Which of the 17 crystals of three elements has a minimum direct gap within 0.200 eV of 2.409 eV? I calculated the candidates in turn with HSE06, using VASP. Before these calculations, the structures were relaxed with a different method, PBE. The mean atomic mass is already known for all candidates:

| candidate | mean atomic mass (u) |
|---|---|
| Ga2AsP (Cm) | 61.3 |
| Li2ZrN2 (P-3m1) | 26.6 |
| Al5As2P3 (R3m) | 37.8 |
| GeSnN2 (R3m) | 54.8 |
| HgPbTe2 (P3m1) | 165.7 |
| Sr6GaN5 (P6_3/mcm) | 55.5 |
| Ba2PbP2 (P-4m2) | 108.8 |
| GaIn5As6 (Cm) | 91.1 |
| Ga3InAs4 (P3m1) | 78.0 |
| La3YO6 (Pm) | 60.2 |
| CuAgCl2 (P3m1) | 60.6 |
| TiSi2O6 (C222) | 22.2 |
| NaSbO3 (R-3) | 38.5 |
| HgCdSe2 (P-4m2) | 117.7 |
| Cu3I2Br (Imm2) | 87.4 |
| MgPbS2 (R3m) | 73.9 |
| Pb2SeS (P4/mmm) | 131.4 |

Among crystals of three elements, a higher mean atomic mass has generally gone together with a smaller minimum direct gap in earlier results. The selection here is guided accordingly.

The calculation for HgCdSe2, the first candidate, gives 0.565 eV.

Since the result is below the target, I chose a crystal with a lower mean atomic mass, namely Ga3InAs4 (78.0 u), which gave 0.497 eV.

This result for Ga3InAs4 runs against the expected trend, so the mean atomic mass cannot be relied on entirely. Since the result is below the target, I chose a crystal with a lower mean atomic mass, namely NaSbO3 (38.5 u), which gave 4.397 eV.

A linear estimate from the last two results points to a mean atomic mass near 58.6 u. The closest remaining candidate is La3YO6, at 60.2 u, which gives 5.524 eV.

The result for La3YO6 moved away from the target, against the rule of thumb, so the mean atomic mass is evidently not all that counts. Since the result is above the target, I chose a crystal with a higher mean atomic mass, namely MgPbS2 (73.9 u), which gave 2.449 eV.

This crystal is therefore the one that was sought.